Calculations with PBE in GPAW were used to find the share of Te replaced by Se at which the density of Cd5HgTe3S3 (Pm) came to 5.50 g/cm³, to within 0.01 g/cm³. Runs were available for 0, 33.3, 66.7 and 100 %, and only for these.

The search began at 33.3 %, which gave 5.55 g/cm³. Since the result was too high and a single run gave no direction, a second run followed at 0 %. The result was 5.60 g/cm³. A linear estimate from the last two runs put the target at about 67 %. The run was made at 66.7 %, the closest setting available, and gave 5.50 g/cm³. The result lay within the tolerance of the target, so no further runs were made.

Every run mentioned above appears in the table that follows, ordered as it was carried out.

<table>
<tr><th>share replaced (%)</th><th>density (g/cm³)</th></tr>
<tr><td>33.3</td><td>5.55</td></tr>
<tr><td>0</td><td>5.60</td></tr>
<tr><td>66.7</td><td>5.50</td></tr>
</table>